## Looking through crystals of space group P2 for a target Debye temperature

You wanted to know which of the 14 crystals of space group P2 has a Debye temperature of 335.87 K, within 7.00 K. Since the Debye temperature has to be calculated for one candidate at a time, I ran them one after another with PBEsol in VASP.

The table below lists the mean atomic mass of each candidate, which was already known.

```
candidate,mean atomic mass (u)
Nb2GaInO8,42
MgZnTe2O8,39
LuYTa2O8,63
TaNbGa2O8,45
LuScTa2O8,59
YScTa2O8,52
ZnCdW2O8,56
MgZnW2O8,49
ZrHfTiGeO8,43
ZrHfTiSiO8,39
LuTa2InO8,65
MgZn2CdSe2S2,61
ZrHfGe2O8,45
SiGe2SnO8,35
```

For crystals of space group P2, earlier results show the mean atomic mass and Debye temperature mostly move in opposite directions: where the mean atomic mass is higher, the Debye temperature is mostly lower. That guided the choice.

For ZrHfTiSiO8, the first one I calculated, the result was 495.40 K.

That is too high, so next I took a crystal with a higher mean atomic mass: ZnCdW2O8, whose mean atomic mass is 56 u. It gave 340.75 K.

This is therefore the crystal the search was meant to find, reached after two runs.